This search looks for the biaxial strain in the (110) plane that gives LaCuSeO (P4/nmm) a mean nearest-neighbour distance of 2.467 Å, with a tolerance of 0.001 Å. All runs use PBE in VASP 6.6.1. Runs are available only at -2, -1, 0, +1 and +2 %.

Starting at 0 % gives a value of 2.455 Å.

It is known that stretching a crystal usually moves its atoms apart. The value so far being too low, +2 % was chosen next and gave 2.467 Å. The target of 2.467 Å is met within the tolerance, and the search is complete.